### Finding the pressure that gives ZrHfO4 (Pc) a chosen minimum direct gap

This part searches for a value of the pressure that brings the minimum direct gap of ZrHfO4 (Pc) to 4.20 eV. Results within 0.03 eV count as a match. The method is rVV10, and the program is VASP 6.6.1. The crystal structures had been relaxed with r2SCAN before these calculations. The set of possible settings is 0, 4, 8, 12 and 16 GPa, and no others can be run.

I started at 0 GPa. This gives 3.88 eV. The first result, taken at the outermost setting, was under the target. The search can only move one way from there, so 4 GPa followed, giving 3.98 eV.

The last two runs define a straight line. This line reaches the target at roughly 12.8 GPa. The run at the nearest setting, 12 GPa, gives 4.36 eV. I drew a straight line through the last two results. It meets the target at about 8.6 GPa. The nearest setting is 8 GPa, which gives 4.22 eV. The result matches 4.20 eV within the tolerance. So the search stops after four runs.

The next table summarizes the runs. Each row is one run, in the order it was made.

```
pressure (GPa),minimum direct gap (eV)
0,3.88
4,3.98
12,4.36
8,4.22
```